**Choosing the strain along [1-100] under uniaxial stress that gives HfWC2 (R-3m) a wanted Fermi velocity**

At which strain along [1-100] under uniaxial stress does the Fermi velocity of HfWC2 (R-3m) come to 5.95 ×10⁵ m/s, within 0.01 ×10⁵ m/s? This is answered with calculations in CP2K, using PBE. Runs can be carried out at -2, -1, 0, +1 and +2 % and at no other settings.

The first setting tried is +1 %. The calculation gives 6.02 ×10⁵ m/s.

The value so far is too high. The direction of change is not yet known. A run at -1 % is made to find it. It gives 6.12 ×10⁵ m/s.

The last two runs define a straight line. That line meets the target at about +2.4 %. The next run is at the nearest available setting, +2 %, and gives 5.95 ×10⁵ m/s.

This is within the tolerance of the target. The search stops here.